# Selecting from crystals that contain arsenic by density

Our task is to find, among 9 crystals that contain arsenic, a crystal with a density of 5.80 g/cm³, within 0.20 g/cm³. Each candidate is calculated in turn with PBEsol, using VASP 6.6.1.

The mean atomic mass of each candidate is known beforehand and is listed below.

| candidate | structure | mean atomic mass (u) |
|---|---|---|
| CaLaPd4As4 | C2/m | 90.4 |
| Al2In2AsN5 | R3m | 42.9 |
| CdGeAsN | P3m1 | 68.5 |
| AlIn6As2P5 | I4mm | 72.9 |
| Al8SbAs6P | Pmm2 | 51.1 |
| RhAs | NiAs type | 88.9 |
| As4SeS | Pc | 68.5 |
| W2As3 | C2/m | 118.5 |
| La2SbAs | P4/mmm | 118.6 |

For crystals that contain arsenic, earlier results suggest that the mean atomic mass and the density tend to rise together: a higher mean atomic mass mostly comes with a higher density. This helps us choose among the candidates.

The first candidate is Al2In2AsN5, and the calculation gives a density of 5.46 g/cm³. To raise the result, a candidate with a higher mean atomic mass is selected: Al8SbAs6P (51.1 u), giving 3.64 g/cm³. Contrary to the rule of thumb, Al8SbAs6P took us further from the target, which shows that the mean atomic mass does not decide everything. The search goes on. As the last result is too low, we pick AlIn6As2P5, whose mean atomic mass of 72.9 u is higher, and find 5.85 g/cm³. Since this is within the tolerance of the target, this crystal is the one we were looking for.